Calculations with MACE-MPA-0+D3(BJ) in MACE were used to determine the biaxial strain in the (0001) plane for which MoTeSe (R3m) reaches a mean nearest-neighbour distance of 2.6114 Å, within 0.0009 Å. Calculations are available only at 0, +1, +2 and +3 %, so the answer is limited to these settings.

A first calculation at 0 % yields 2.6052 Å. It is known that stretching a crystal usually moves its atoms apart. As the value so far is too low, the search turned to +2 %, where the result was 2.6169 Å. From a straight line through the two latest points, the target should lie at about +1.1 %. The closest setting, +1 %, gives 2.6109 Å. This lies within the tolerance around the target of 2.6114 Å, so the search ends after three runs.